Calculations with PBE in VASP are used to find the biaxial strain in the (0001) plane at which the mean nearest-neighbour distance of Li2TaNbO6 (R-3) is 2.0211 Å, within 0.0020 Å. Within the present scheme, calculations are possible exclusively at 0, +1.2, +2.4 and +3.6 %.

At 0 %, the first calculation yields 1.9982 Å. The current value is too low. It is known that stretching a crystal usually moves its atoms apart. The search therefore moves to +1.2 %, which yields 2.0088 Å.

From a linear estimate based on the last two runs, the target lies at about +2.6 %. The next run is therefore made at +2.4 %, the nearest available setting, and gives 2.0204 Å. This value meets the target of 2.0211 Å within the tolerance, and no further run is needed.

A complete record of the runs described above, in the order in which they were made, is given in the following table.

```
strain (%)  mean nearest-neighbour distance (Å)
0                                        1.9982
1.2                                      2.0088
2.4                                      2.0204
```